A series of r2SCAN calculations with VASP 6.6.1 was used to identify the pressure at which the lattice parameter a of Cd3SnTe2S2 (P4/mmm) comes to 4.1274 Å, within 0.0020 Å. Calculations are available only at the following settings: 0, 0.5, 1 and 2 GPa.

The first setting, 2 GPa, gives a value of 4.0982 Å.

Because pressure usually shortens the lattice parameters, a value that is too low indicates on which side the target lies. The next run was therefore made at 0.5 GPa and yielded 4.1273 Å.

With the target of 4.1274 Å reproduced within the tolerance, the search is complete.